Screening of crystals of space group Pm-3m for a target mean nearest-neighbour distance

Calculations with PBEsol in GPAW were performed for one candidate at a time, to identify which of 11 crystals of space group Pm-3m has a mean nearest-neighbour distance of 2.77 Å within 0.04 Å. The mean atomic mass of each candidate, known beforehand, is listed below.

\begin{tabular}{lr}
\hline
candidate & mean atomic mass (u) \\
\hline
Mg3ZnSe4 & 56.77 \\
Cd4TeS3 & 84.18 \\
Fe3ReN & 73.55 \\
CaSn3Te4 & 113.33 \\
Mg3ZnS4 & 33.32 \\
Ca3CS & 32.86 \\
Y3InP4 & 63.18 \\
Mg3ZnO4 & 25.29 \\
Hg3PbTe4 & 164.92 \\
ZnCo3C & 50.84 \\
Li4ClF3 & 15.03 \\
\hline
\end{tabular}

Among crystals of space group Pm-3m, a higher mean atomic mass has mostly gone with a larger mean nearest-neighbour distance in earlier results, and the selection was made accordingly.

The search starts with Li4ClF3, which gives 2.21 Å. To raise the result, a candidate with a higher mean atomic mass was selected: Fe3ReN, with 73.55 u. It gives 2.03 Å. The result for Fe3ReN moved away from the target, contrary to the rule of thumb, so the mean atomic mass alone does not determine the outcome. The search was continued. To raise the result, a candidate with a higher mean atomic mass was selected: Hg3PbTe4, with 164.92 u. It gives 3.06 Å. The value lies above the target. CaSn3Te4, whose mean atomic mass is lower at 113.33 u, was calculated next and gives 3.14 Å. CaSn3Te4 moved the result away from the target. The mean atomic mass thus does not fully govern the outcome, and the search was continued. To lower the result, a candidate with a lower mean atomic mass was selected: Cd4TeS3, with 84.18 u. It gives 2.78 Å. With 2.78 Å, Cd4TeS3 satisfies the target of 2.77 Å. In total, five runs were made.